## Finding a crystal with a set maximum zone-centre phonon frequency without LO shift among crystals that contain carbon

The search covers 14 crystals that contain carbon. Target: a maximum zone-centre phonon frequency without LO shift of 510.27 cm⁻¹, within 10.00 cm⁻¹. Each candidate is calculated in turn, with SevenNet-0 in SevenNet. Below, each candidate appears with its known mean atomic mass.

```
candidate    structure  mean atomic mass (u)
Si5SnC6             C2                  27.6
Ti3Ta3Si2C4       P3m1                  65.9
ZrSiC2            P3m1                  35.8
Ge11C             P3m1                  67.6
Si5Ge6C           P3m1                  49.0
CuSbC2O6           R-3                  30.5
Cd2Fe6CN        P4/mmm                  58.6
Ta4NbC5           R-3m                  87.7
HfTa2CN2          P3m1                  96.7
TiTaCN           P-6m2                  63.7
NbAl4C4          P-3m1                  27.7
TaW3C2        P6_3/mmc                 126.1
Hf2TiC2O        I4/mmm                  74.1
Hf3Mo3C2N4       P-3m1                  75.3
```

Earlier results for crystals that contain carbon show a trend. Those with a higher mean atomic mass mostly have a lower maximum zone-centre phonon frequency without LO shift. This guides the choice.

Candidate one is Ge11C. Result: 537.30 cm⁻¹. The result exceeds the target. So the search moves to a higher mean atomic mass, picking Hf2TiC2O (74.1 u). The result is 594.45 cm⁻¹. Hf2TiC2O breaks the rule of thumb. Its result lies further from the target. So the mean atomic mass is not all that counts. Since the value is too high, the next candidate should have a higher mean atomic mass. We choose Ta4NbC5 (87.7 u), which gives 610.55 cm⁻¹. The result for Ta4NbC5 moved away from the target. This goes against the rule of thumb. The mean atomic mass alone does not decide the outcome. A result above the target calls for a crystal with a higher mean atomic mass. The next candidate, HfTa2CN2 (96.7 u), gives 513.56 cm⁻¹. This is the crystal that was looked for. The search took four runs.